# Search among crystals that contain lead for a given mean nearest-neighbour distance

Which of 9 crystals that contain lead has a mean nearest-neighbour distance of 2.3539 Å, within 0.0300 Å? We calculate the mean nearest-neighbour distance for one candidate at a time with MACE-MPA-0 in MACE 0.3.16. Each candidate's mean atomic mass is already known. It is listed below.

```
candidate,structure,mean atomic mass (u)
RbLaPb2O6,P4/mmm,73.5
SrNd4PbO8,Amm2,71.4
Zr5CdPb3,P6_3/mcm,132.2
SnPb4TeSe4,R3m,139.1
MgAu2Sn2Pb,R3m,143.8
Li2PbO3,C2/c,44.8
Fe4HgPb,P-6m2,105.2
LaTiFePbO6,F-43m,54.6
Ti4HgPbC2,P-6m2,77.9
```

Among crystals that contain lead, a higher mean atomic mass mostly goes with a larger mean nearest-neighbour distance. Earlier results show this, and the search uses it. We start with Zr5CdPb3. It gives 2.9853 Å. This is too high. So a crystal with a lower mean atomic mass is next: SrNd4PbO8, with 71.4 u. It gives 2.3739 Å. SrNd4PbO8 meets the target of 2.3539 Å, with 2.3739 Å. The search took two runs.